### The thickness of a film with (100) faces at which WMoSi4 (C2/m) reaches a target surface energy

The aim here is to find the thickness of a film with (100) faces that gives WMoSi4 (C2/m) a surface energy of 1.223 J/m² within 0.020 J/m². All calculations were done with SevenNet-0 in SevenNet. Only 3.9, 7.8, 11.7 and 15.6 Å can be used as settings.

The first run, at 3.9 Å, gives 1.546 J/m². First run: an extreme setting, and the value is too high. There is nothing further out in that direction, so the search moves the other way. 7.8 Å gives 1.230 J/m². This falls within the tolerance, which ends the search after two runs.